Step by step: screening crystals that contain tin for their band gap

Which of 10 crystals that contain tin has a band gap of 1.580 eV, within 0.100 eV? We calculate the band gap with LDA in GPAW 26.7.0, one candidate at a time. The table below lists the volume per atom of each candidate, taken from earlier calculations.

| candidate | structure | volume per atom (Å³) |
|---|---|---|
| SnSO | P2_13 | 15.161 |
| Ba2SnO4 | I4/mmm | 15.776 |
| Nb3Sn | Pm-3n | 17.680 |
| ZrHfNi2Sn2 | R3m | 17.913 |
| SiGe18Sn | Cm | 22.697 |
| HfNi2Sn | Heusler | 14.410 |
| GeSnO4 | I-4m2 | 11.774 |
| HfSnO4 | Cmmm | 12.000 |
| LaSn3 | Cu3Au type | 25.734 |
| SiGe2SnO8 | Imm2 | 9.475 |

When we look at earlier results for crystals that contain tin, a larger volume per atom tends to go with a smaller band gap. That gives us a sensible way to choose.

The first candidate is LaSn3, and its band gap comes out as 0.000 eV. We are below the target, so we go to ZrHfNi2Sn2, whose volume per atom of 17.913 Å³ is smaller. This gives 0.471 eV. Too low. The next candidate should have a smaller volume per atom, so we take HfNi2Sn, at 14.410 Å³, and get 0.000 eV. This is a reminder that a rule of thumb can fail: HfNi2Sn took us further from the target. The volume per atom is not the only factor, so we keep searching. Since the value falls short, we look for a smaller volume per atom. SiGe2SnO8 has 9.475 Å³, and its result is 2.005 eV. A linear estimate from the last two results suggests a volume per atom of about 10.521 Å³. Among the crystals still left, GeSnO4 is nearest, at 11.774 Å³. Its result is 1.543 eV. We are now close enough to the target of 1.580 eV, and this crystal is the one we wanted.